Matching a required volume per atom within crystals that contain copper

The volume per atom of 11 crystals that contain copper is calculated one candidate at a time, with LDA in SIESTA, until one reaches 12.09 Å³ within 0.70 Å³. The candidates and their known mean atomic mass are as follows.

<table>
<tr><th>candidate</th><th>mean atomic mass (u)</th></tr>
<tr><td>GaCuO2 (Cmc2_1)</td><td>41</td></tr>
<tr><td>In2CuBiSe2 (I-4m2)</td><td>110</td></tr>
<tr><td>Cu3PtSn4 (P2/m)</td><td>108</td></tr>
<tr><td>CuBiNCl (R3m)</td><td>80</td></tr>
<tr><td>Al4CuRh (P4/mmm)</td><td>46</td></tr>
<tr><td>Co2CuS4 (spinel)</td><td>44</td></tr>
<tr><td>CuAu2Sn (P4mm)</td><td>144</td></tr>
<tr><td>TaAlCoCu (Pmm2)</td><td>83</td></tr>
<tr><td>GaCuI4 (C2/m)</td><td>107</td></tr>
<tr><td>Cr2CuAgO4 (C2/m)</td><td>42</td></tr>
<tr><td>In2CuAg (P-6m2)</td><td>100</td></tr>
</table>

For crystals that contain copper, earlier results link a higher mean atomic mass to a larger volume per atom in most cases. The choice follows this rule.

Cr2CuAgO4 is calculated first and gives 10.86 Å³.

The value lies below the target, so Al4CuRh is chosen for its higher mean atomic mass, 46 u. It yields 16.12 Å³.

This is too high, so the next candidate has a lower mean atomic mass: Co2CuS4, with 44 u. It gives 14.31 Å³.

No crystal met the search. The wanted mean atomic mass, inferred from the results and the rule guiding the search, lies between 42 u and 44 u. No remaining candidate has a value in that range. The result nearest to it was Cr2CuAgO4's, 10.86 Å³.